Among 12 crystals that contain lead, I look for one with a maximum zone-centre phonon frequency without LO shift of 648.1 cm⁻¹, within 30.0 cm⁻¹, calculating one candidate at a time with r2SCAN+rVV10 in the unnamed code.

The volume per atom of each candidate is known from earlier calculations and appears in the table below.

```
candidate  structure  volume per atom (Å³)
PbBr2           R-3m                 35.16
WPbSe4        I4_1/a                 28.64
La2ZrPbO6        R-3                 16.11
PbSO          P4/nmm                 17.25
SiPbC2          P3m1                 13.97
HgPb3O4       P4/mmm                 16.87
La2TiPbO6        R-3                 14.74
HgPbI4          R-3m                 39.08
HfAl2PbO6     P4/mmm                 10.05
CoPbH3          Cmcm                 11.14
ScPb2SbO6     P4/mmm                 13.25
PbS        rock salt                 26.22
```

The choice follows a trend from earlier results for crystals that contain lead: a larger volume per atom mostly comes with a lower maximum zone-centre phonon frequency without LO shift.

For HgPbI4, the first candidate, the maximum zone-centre phonon frequency without LO shift comes out at 131.3 cm⁻¹. Too low, so I move to a smaller volume per atom. WPbSe4 has 28.64 Å³ and comes out at 303.0 cm⁻¹. Since the result lies below the target, I pick PbS, whose volume per atom is smaller at 26.22 Å³. It gives 61.8 cm⁻¹. The value for PbS moves away from the target, which shows that the volume per atom is not the whole story. Since the result lies below the target, I pick HgPb3O4, whose volume per atom is smaller at 16.87 Å³. It gives 390.2 cm⁻¹. The value is too low. Next is SiPbC2, with a smaller volume per atom of 13.97 Å³, and it gives 811.8 cm⁻¹. A straight line through the last two results puts the target at a volume per atom of about 15.10 Å³. Of the crystals left, La2TiPbO6 comes nearest (14.74 Å³), and it gives 661.3 cm⁻¹. This lies within the tolerance, so the search ends with this crystal after six runs.